You wanted to know at which strain along [0001] under uniaxial stress SrEuTeSe (R3m) has a volume per atom of 32.74 Å³, to within 0.03 Å³. I ran MACE-MPA-0 in MACE at several settings to find out. Only -4.5, -3, -1.5 and 0 % are available as settings for these runs.

The run at 0 % came first, with 33.14 Å³.

With the current value too high, and given that stretching a crystal usually gives it more volume, the sensible next step was -3 %. It produced 32.74 Å³. Since that falls inside the tolerance, no further runs were needed. In total it took two runs.